Which of these 12 crystals of space group R3m that contain phosphorus has a band gap of 1.521 eV, within 0.060 eV? I answered this with PBE0@PBE calculations in GPAW, one candidate after another. The geometries come from an earlier relaxation with PBEsol.

I already have the mean atomic mass for all candidates, as follows.

```
candidate   mean atomic mass (u)
AlInAsP                     61.9
Ga2AsP                      61.3
AlIn3SbP3                   73.3
AlBP2                       24.9
Cd2PI                       95.7
AlGa3As3P                   61.5
Al2AsP                      40.0
In2AsP                      83.9
Zn2PI                       72.2
Al8Sb3AsP4                  48.7
NaPCO                       20.5
GaAlP2                      39.7
```

The choice is guided by earlier results for crystals of space group R3m that contain phosphorus, where a higher mean atomic mass has mostly come with a smaller band gap.

I start with AlBP2, which gives 1.803 eV. To bring the value down I go to a higher mean atomic mass: GaAlP2 at 39.7 u gives 2.926 eV. With GaAlP2 the value went the wrong way, contrary to the rule of thumb. The mean atomic mass alone does not decide it, and I go on. To bring the value down I go to a higher mean atomic mass: In2AsP at 83.9 u gives 1.343 eV. Going by a straight line through the last two results, the target lies near a mean atomic mass of 78.9 u. The closest remaining candidate is AlIn3SbP3, at 73.3 u, which gives 1.551 eV. That matches the target of 1.521 eV, so the search ends here after four runs.